### Finding the biaxial strain in the (100) plane that gives ScRh6C2S2 (Pm) a target mean nearest-neighbour distance

This search asks at which biaxial strain in the (100) plane the mean nearest-neighbour distance of ScRh6C2S2 (Pm) reaches 2.0910 Å, within 0.0006 Å. PBEsol calculations in VASP 6.6.1 answer it. For this question, the data set offers runs at 0, +1, +2 and +3 % and nowhere else.

A first run at 0 % returns 2.0947 Å. A value that is too high at the outermost setting leaves only one direction open. The search therefore tries +2 % next and obtains 2.0871 Å. A straight line through the last two runs reaches the target at about +1.0 %. The nearest available setting is +1 %, which gives 2.0906 Å. That matches the target of 2.0910 Å within the tolerance, and the search ends after three runs.